I sought the pressure at which the mean nearest-neighbour distance of MgSnO2 (P4mm) reaches 2.0527 Å within 0.0007 Å, using PET-OMat-S+D3(BJ) calculations in UPET. Calculations can be carried out only at the following settings: 0, 1, 2 and 4 GPa.

My first run used 0 GPa and gave a value of 2.0576 Å.

It is known that pressure usually brings the atoms closer together. As my value so far was too high, I moved to 2 GPa, where the calculation gave 2.0482 Å.

The last two runs, joined by a straight line, point to about 1.0 GPa. At 1 GPa, the closest available setting, I obtained 2.0524 Å.

This lies within the tolerance around the target of 2.0527 Å, so I ended the search after three runs.